For InSb (zinc blende), we look for the biaxial strain in the (001) plane that brings the mean nearest-neighbour distance to 2.8387 Å, to within 0.0010 Å, using PBEsol calculations in GPAW 26.7.0. Runs can be done only at 0, +1, +2 and +3 %, and at no other settings.

First up is 0 %, giving 2.8130 Å.

+1 % comes next, because the value is too low and stretching a crystal usually moves its atoms apart. This run gives 2.8211 Å.

A linear estimate from the last two runs points to about +3.2 %. The closest setting we can use is +3 %, and it gives 2.8386 Å.

That falls within tolerance, which finishes the search in three runs.